Pressure needed for the target volume per atom of W6Mo (C2/m)

Using WC in SIESTA 5.4.2, we search for the pressure at which the volume per atom of W6Mo (C2/m) equals 15.495 Å³ within 0.030 Å³. Only the settings 0, 3, 6 and 12 GPa are available for runs.

The first result, at 0 GPa, is 15.756 Å³. So far the result is too high, and pressure lowers the volume per atom. The search therefore moves to 6 GPa, giving 15.477 Å³. The target, 15.495 Å³, is met within tolerance. Search complete.